Problem: find the shear strain between [001] and [100] for which the mean nearest-neighbour distance of KAlAgF5 (Pmmm) equals 2.0354 Å within a tolerance of 0.0004 Å. Calculations use PBEsol in Quantum ESPRESSO. Consider only 0, +1.12, +2.25 and +3.38 %, since runs at any other setting are not possible here.

We begin at 0 % and obtain 2.0379 Å. The first value is too high, and it was obtained at an end of the range. Only one direction is left. Setting +2.25 % gives 2.0324 Å. The line through the two most recent results meets the target at roughly +1.0 %. Rounded to an available setting, this is +1.12 %, giving 2.0352 Å. The value is accepted. In total, three runs were made.

All runs are tabulated below in the order performed.

| strain (%) | mean nearest-neighbour distance (Å) |
|---|---|
| 0 | 2.0379 |
| 2.25 | 2.0324 |
| 1.12 | 2.0352 |